The task is to find a crystal with a formation energy of -3.133 eV/atom, within 0.100 eV/atom, among 11 crystals of space group C222. Calculations run one by one with LDA in VASP 6.6.1.

Table of mean nearest-neighbour distances, one per candidate, from earlier calculations:

| candidate | mean nearest-neighbour distance (Å) |
|---|---|
| CdHg2Se3 | 2.6191 |
| Sr3LaSi8 | 2.5769 |
| TiSi2O6 | 1.6339 |
| CdHg2Te3 | 2.7867 |
| CdHg2S3 | 2.5099 |
| Mg3CuAg4 | 2.7102 |
| TiTa2Si6 | 2.5424 |
| Nb3VO8 | 1.9489 |
| SrLa3Si8 | 2.5805 |
| Si4Ge6SnPb | 2.4505 |
| AgAuSn8 | 2.8402 |

Guide for this search: among crystals of space group C222, those with a larger mean nearest-neighbour distance mostly have a higher formation energy. This comes from earlier results.

1. SrLa3Si8 is calculated first. It gives -0.652 eV/atom.
2. Too high. So the next pick has a smaller mean nearest-neighbour distance. TiSi2O6, with 1.6339 Å, gives -3.165 eV/atom.

This is the crystal the search was for. The search ends.